There are 10 crystals that contain zinc to choose from. We want one with a minimum optical phonon frequency of 115.7 cm⁻¹, give or take 4.0 cm⁻¹. We calculate one candidate at a time with rev-vdW-DF2 in VASP 6.6.1.

For each candidate, the volume per atom is already known from earlier calculations. The table shows these values.

```
candidate  structure  volume per atom (Å³)
ZnTe            R-3m                28.079
ZnCl2           R-3m                21.233
ZnSnS2           R3m                24.869
ZnSnO3           R3m                12.091
MgZnCl4        P-4m2                24.906
ZnCl2      CdI2 type                21.170
ZnSnO2        P2_1/m                15.404
ZnHgS2         P-3m1                23.041
ZnSnSeS          R3m                26.100
Zn3CdCl8        R-3m                22.137
```

The choice was guided by earlier results for crystals that contain zinc. In that group, those with a larger volume per atom mostly have a lower minimum optical phonon frequency. First we calculate ZnCl2 (CdI2 type). It gives 124.6 cm⁻¹. The result is above the target. The next candidate should have a larger volume per atom. We choose Zn3CdCl8, at 22.137 Å³. It gives 48.0 cm⁻¹. The last two results give a linear estimate of about 21.282 Å³ for the volume per atom. Among those left, ZnCl2 (R-3m) is nearest, at 21.233 Å³. It gives 119.5 cm⁻¹. The value is close enough to 115.7 cm⁻¹. This crystal is the answer.